Identification of a crystal with a specified mean nearest-neighbour distance among crystals that contain selenium

This search concerns 9 crystals that contain selenium, of which one with a mean nearest-neighbour distance within 0.0200 Å of 2.6063 Å is to be found. Each candidate is evaluated separately in the unnamed code with rVV10.

Known values of the mean atomic mass for all candidates are given in the following table.

```json
[
  {"candidate": "HfVSe2S2 (P3m1)", "mean atomic mass (u)": 75.25},
  {"candidate": "GaSe (P6_3mc)", "mean atomic mass (u)": 74.35},
  {"candidate": "Bi4SeS (P-3m1)", "mean atomic mass (u)": 157.83},
  {"candidate": "Zr2Sn2SeS7 (P3m1)", "mean atomic mass (u)": 60.27},
  {"candidate": "Sb4SeS (P-3m1)", "mean atomic mass (u)": 99.68},
  {"candidate": "InSe (P6_3mc)", "mean atomic mass (u)": 96.90},
  {"candidate": "ZrSn3Se8 (P2/m)", "mean atomic mass (u)": 89.93},
  {"candidate": "TiMoSe2S2 (P3m1)", "mean atomic mass (u)": 60.98},
  {"candidate": "As4SeS (P-3m1)", "mean atomic mass (u)": 68.45}
]
```

The choice of candidates is guided by earlier results for crystals that contain selenium, in which a higher mean atomic mass mostly goes with a larger mean nearest-neighbour distance.

A first calculation for Sb4SeS gave a mean nearest-neighbour distance of 2.8984 Å.

To bring the value down, the search moved to a lower mean atomic mass: Zr2Sn2SeS7, with 60.27 u, gave 2.6196 Å.

This crystal reproduces 2.6063 Å within the tolerance and is therefore the one that was looked for.